# Finding a target minimum optical phonon frequency among crystals of space group P4/nmm

Among 12 crystals of space group P4/nmm, the search looks for one with a minimum optical phonon frequency of 34.23 cm⁻¹ (within 4.00 cm⁻¹). Each candidate is calculated separately with MACE-MPA-0 in MACE.

Previous calculations provide the bulk modulus of each candidate. They are summarised in the table below.

| candidate | bulk modulus (GPa) |
|---|---|
| TaSiSb | 177.64 |
| HfNiGe | 148.47 |
| NbAu | 140.00 |
| FeRu | 214.70 |
| TiNiSi | 160.88 |
| HfTiC2 | 245.04 |
| Ta2Ni3 | 178.07 |
| TaCrN | 267.58 |
| KLaZrO4 | 88.50 |
| TiWSi4 | 188.28 |
| CuSnO2 | 57.61 |
| Al4CoNi | 107.94 |

Within crystals of space group P4/nmm, previous results show a link between the two properties: a higher bulk modulus mostly means a higher minimum optical phonon frequency. The next candidate is chosen with this in mind.

TaSiSb is calculated first, with a result of 88.86 cm⁻¹.

The last result is too high, so a crystal with a lower bulk modulus is next: KLaZrO4, whose bulk modulus is 88.50 GPa. It gives 36.38 cm⁻¹.

With this result the search is complete. It took two runs in total.